Which of these 13 crystals of space group Cm has a mean nearest-neighbour distance of 2.6651 Å, within 0.0300 Å? The mean nearest-neighbour distance is calculated with PBE in GPAW 26.7.0, one candidate at a time. Each candidate's mean atomic mass is already available, as listed here.

```
candidate,mean atomic mass (u)
Si9Ge,32.5
GaIn3Sb2As2,100.9
TiTa2Nb2C5,65.6
MgZnTe2,86.2
Si5Ge8Sn3,67.3
W2Si3Ge,87.4
AlIn3Bi2As2,117.4
Si2GeC,35.2
Si8Ge2SnC,41.7
MgMnS2,35.8
HfGeSn2O8,51.4
Ga5In2As7,78.8
TaNbP4,66.3
```

As a guide, earlier results show that crystals of space group Cm with a higher mean atomic mass mostly have a larger mean nearest-neighbour distance. Starting with Ga5In2As7, the calculation gives 2.5185 Å. The value falls short, so the search turns to W2Si3Ge, whose mean atomic mass is higher at 87.4 u. Its result is 2.6223 Å. Too low. Moving to a higher mean atomic mass, the next choice is GaIn3Sb2As2 (100.9 u), which yields 2.6697 Å. The answer is GaIn3Sb2As2, at 2.6697 Å. It took three runs to get there.